We are given 9 crystals that contain nickel and wish to find one whose net spin moment per atom lies within 0.02 μB of 0.17 μB. The net spin moment per atom is computed for a single candidate at a time, with HSE06 in the unnamed code.

The following table lists the mean nearest-neighbour distance of the candidates, as found in earlier calculations.

| candidate | structure | mean nearest-neighbour distance (Å) |
|---|---|---|
| LiNi8 | I4/mmm | 2.467 |
| Co2NiPt5 | I4/mmm | 2.705 |
| NiRuGe | P4/nmm | 2.399 |
| Al2Ni5Pt | I4/mmm | 2.540 |
| NiCu3O4 | Fmmm | 1.894 |
| FeNi3 | Cu3Au type | 2.516 |
| NiWO4 | P2/c | 1.868 |
| ZrNiO3 | R-3 | 2.037 |
| AlNi2Cu3O6 | C2/m | 1.850 |

For crystals that contain nickel, earlier results indicate that the net spin moment per atom is mostly larger where the mean nearest-neighbour distance is larger. We let this steer the search.

For the first candidate, LiNi8, we obtain a net spin moment per atom of 0.66 μB. The result is above the target. The next candidate should have a smaller mean nearest-neighbour distance, and ZrNiO3, at 2.037 Å, gives 0.40 μB. That is too high, so we turn to a crystal with a smaller mean nearest-neighbour distance: AlNi2Cu3O6, whose mean nearest-neighbour distance is 1.850 Å. It gives 0.17 μB. So this is the crystal we were seeking, and no further candidates need be examined.